Here is how I looked for the biaxial strain in the (110) plane that brings the minimum direct gap of ZrSO (P4/nmm) to 0.518 eV, within 0.008 eV. All runs used PBEsol in the unnamed plane-wave code. The setup allows runs at -3.6, -2.4, -1.2 and 0 %, but not at any other setting.

I started at 0 %, which gave 0.595 eV. After the first result came back too high at an end of the range, the search could only go one way. −1.2 % was next in line and returned 0.543 eV. Since the last step moved toward the target without reaching it, I continued to −2.4 % and got 0.501 eV. Neither of the adjacent settings −2.4 % and −1.2 % gets within the tolerance, although 0.518 eV lies between what they give. The best of them is −2.4 %, with 0.501 eV. By linear interpolation the target would be reached at about −1.9 %, which is not one of the available settings.